Matching a required formation energy among crystals of space group P4mm that contain sulfur

Among 13 crystals of space group P4mm that contain sulfur, one with a formation energy of -0.278 eV/atom to within 0.030 eV/atom is sought. Each candidate in turn is calculated with PBE in GPAW. For each candidate the volume per atom is already known from earlier work of this kind and appears in the table that follows.

```json
[
  {"candidate": "Hf2Si2SeS", "volume per atom (Å³)": 17.63},
  {"candidate": "Mg3Pb3Se4S2", "volume per atom (Å³)": 25.13},
  {"candidate": "Ta3SbS10", "volume per atom (Å³)": 38.74},
  {"candidate": "CaVS3", "volume per atom (Å³)": 22.77},
  {"candidate": "CaTiS3", "volume per atom (Å³)": 24.09},
  {"candidate": "Ta3NbS10", "volume per atom (Å³)": 34.46},
  {"candidate": "LaCeTa2SeS", "volume per atom (Å³)": 25.24},
  {"candidate": "LaCeTa2S2", "volume per atom (Å³)": 24.11},
  {"candidate": "WMoS6", "volume per atom (Å³)": 32.94},
  {"candidate": "Hg3Pb3Se4S2", "volume per atom (Å³)": 26.42},
  {"candidate": "Be3Pb3Se4S2", "volume per atom (Å³)": 23.65},
  {"candidate": "Zn3Pb3Se4S2", "volume per atom (Å³)": 24.92},
  {"candidate": "CaSnS3", "volume per atom (Å³)": 27.08}
]
```

Since earlier results for crystals of space group P4mm that contain sulfur mostly pair a larger volume per atom with a higher formation energy, the candidates are chosen accordingly.

For WMoS6, the first candidate, the calculated formation energy is -0.104 eV/atom. To bring the value down, a crystal with a smaller volume per atom is needed. Hg3Pb3Se4S2, with 26.42 Å³, gives -0.281 eV/atom. With this result the search is complete after two runs, and this crystal is the one sought.